Out of 12 crystals that contain hafnium, the search looks for one with a mean nearest-neighbour distance of 1.973 Å ± 0.020 Å. Each candidate is calculated in turn with PBEsol in Quantum ESPRESSO 7.5. Listed below is the mean atomic mass of each candidate, which is known beforehand.

```
candidate   structure  mean atomic mass (u)
HfTi3O8         I-42m                  37.5
HfTi3Si4       P2_1/m                  54.3
Zr2Hf3C4N         R3m                  78.0
Hf2MoN3        I4/mmm                  82.5
Zr2Hf2TiN5       Immm                  65.7
HfPbSO2          Pmm2                  89.9
Zr2Hf2CN3        C2/m                  74.2
HfV3O8          P-4m2                  38.3
HfTi3Si4           Pm                  54.3
ZrHfSi4N6        P3m1                  38.8
Hf5TiSi4         P4/m                 105.3
Ba3HfTiO7        I4mm                  62.5
```

For crystals that contain hafnium, earlier results indicate that mean atomic mass and mean nearest-neighbour distance mostly rise together. Candidates with a higher mean atomic mass are therefore expected to have a larger mean nearest-neighbour distance.

Calculated first, HfTi3Si4 (P2_1/m) has a mean nearest-neighbour distance of 2.491 Å. To bring the result down, a crystal with a lower mean atomic mass is chosen, namely HfV3O8 at 38.3 u, and it yields 1.912 Å. A straight line through the last two results puts the target at a mean atomic mass of about 40.0 u. Of the remaining candidates, ZrHfSi4N6 comes nearest (38.8 u) and gives 1.962 Å. As the result falls within the tolerance, this crystal is the one the search was for.